Here we ask which of 9 crystals of space group Pm comes within 7.0 GPa of a Young's modulus of 214.1 GPa. Calculations with PET-OMat-S in UPET are run for one candidate after another.

The table below gives the volume per atom for each candidate, taken from earlier calculations.

| candidate | volume per atom (Å³) |
|---|---|
| AlGa5As5P | 23.25 |
| Fe2Ni3Pd3 | 12.87 |
| Zr2TiPdSi4 | 16.33 |
| Ti4Ni4Si3Ge | 13.38 |
| Fe3Co2Ni6Pd | 11.45 |
| CsK3Ag2Bi2 | 39.75 |
| GaIn5Sb6 | 35.45 |
| Co6NiCu | 10.97 |
| NbCo4Ni3Si4 | 11.65 |

Among crystals of space group Pm, a larger volume per atom usually goes with a lower Young's modulus, according to earlier results. This helps us decide which candidate to try next.

1. We begin with Fe2Ni3Pd3, which gives 149.1 GPa.
2. The result is below the target. We therefore move to a smaller volume per atom and try Co6NiCu (10.97 Å³), which gives 220.6 GPa.

This is the crystal we were looking for.